Picking from crystals of four elements by formation energy

Candidates are 9 crystals of four elements. Want formation energy at -2.48 eV/atom, within 0.08 eV/atom. PBEsol in SIESTA 5.4.2, one at a time.

Mean atomic mass is already known for every candidate. Listed below.

```
candidate   structure  mean atomic mass (u)
BaCaHf2O6      P4/mmm                  63.0
GaIn2AsP2        P3m1                  72.7
ZnCdSnO4         Pmma                  51.5
Zr3HfMo2N6      P-3m1                  60.7
In2CdSe2S2         C2                  80.6
PbSbAsO6        P-31c                  55.5
Zr2GeSnO8        Amm2                  41.8
Mg2HgSe2S      Cmc2_1                  73.2
Zr3HfCr2N6      P-3m1                  53.3
```

We pick using a trend seen before in crystals of four elements. Those with a higher mean atomic mass mostly have a higher formation energy. The trend is not assumed beyond crystals of four elements.

First calculation, PbSbAsO6: -1.22 eV/atom. Over target, so lower mean atomic mass next. Candidate Zr2GeSnO8, mean atomic mass 41.8 u. Result: -2.52 eV/atom. The crystal we looked for is found. The search ends.